For NiPdPt2Si4 (Pm), the biaxial strain in the (100) plane giving a volume per atom of 14.23 Å³, to within 0.03 Å³, was sought through a series of calculations with PBEsol in the unnamed plane-wave code. Calculations could be carried out only at -2, -1, 0, +1 and +2 %.

The run at −2 % came first and gave 13.81 Å³. The result up to this point was too low. Because stretching a crystal usually gives it more volume, the setting was changed to −1 %. This gave 13.92 Å³. A straight line through the last two runs reached the target at about +1.8 %. The nearest available setting, +2 %, gave 14.39 Å³. The straight line through the two most recent results crossed the target near +1.0 %. At +1 %, the nearest available setting, the result was 14.23 Å³. This met the tolerance, and the search stopped after four runs.

Each of the runs described above appears in the table below, in the order in which it was made.

\begin{tabular}{lr}
\hline
strain (\%) & volume per atom (Å³) \\
\hline
-2 & 13.81 \\
-1 & 13.92 \\
2 & 14.39 \\
1 & 14.23 \\
\hline
\end{tabular}